This memo tracks a search over 12 crystals of three elements. Target band gap: 1.36 eV, within 0.10 eV. Runs use PBE in CP2K 2026.2, one crystal at a time. Before these calculations, the structures were relaxed with PBEsol.

Candidates and their known mean atomic mass:

<table>
<tr><th>candidate</th><th>structure</th><th>mean atomic mass (u)</th></tr>
<tr><td>VGaO4</td><td>Cmmm</td><td>30.78</td></tr>
<tr><td>GaAl3N4</td><td>Pmn2_1</td><td>25.84</td></tr>
<tr><td>GaBiO3</td><td>R-3c</td><td>65.34</td></tr>
<tr><td>MgCrO4</td><td>Cmcm</td><td>23.38</td></tr>
<tr><td>Mn3Fe3Sn2</td><td>P4mm</td><td>71.22</td></tr>
<tr><td>YAlPd</td><td>P-62m</td><td>74.10</td></tr>
<tr><td>Al4Ni3Pt</td><td>Pm</td><td>59.89</td></tr>
<tr><td>Mg3Zr2O7</td><td>I4/mmm</td><td>30.61</td></tr>
<tr><td>InAu4P</td><td>F-43m</td><td>155.61</td></tr>
<tr><td>CoNiO2</td><td>R-3m</td><td>37.41</td></tr>
<tr><td>KFe2P2</td><td>I4/mmm</td><td>42.55</td></tr>
<tr><td>CuAgS</td><td>Pnma</td><td>67.83</td></tr>
</table>

Earlier results on crystals of three elements are used here. In that group, the band gap is mostly smaller where the mean atomic mass is higher. The first run is on YAlPd. It gives 0.00 eV. Too low, so we look for a lower mean atomic mass. VGaO4 has 30.78 u. It gives 0.42 eV. The value falls short. A crystal with a lower mean atomic mass should help. GaAl3N4, at 25.84 u, gives 3.38 eV. Above target. Next candidate: Mg3Zr2O7, whose mean atomic mass is higher at 30.61 u. Result: 0.71 eV. Search closed. Based on the results so far and the search rule, the target crystal should have a mean atomic mass between 25.84 u and 30.61 u. No untried candidate falls in that range. The closest result was that of Mg3Zr2O7, at 0.71 eV.